Pressure needed for a given mean nearest-neighbour distance in Sn (Pm-3m)

The aim is to find the pressure at which Sn (Pm-3m) has a mean nearest-neighbour distance of 3.0391 Å, within 0.0070 Å. Method: PET-OMat-S in UPET. The available settings are 0, 2, 4 and 8 GPa, and no others can be run.

The search starts at 0 GPa, with a result of 3.0876 Å. So far the result is too high. Because pressure usually brings the atoms closer together, the search moves to 2 GPa, which gives 3.0373 Å. At 2 GPa the result is 3.0373 Å, which meets the target of 3.0391 Å after two runs.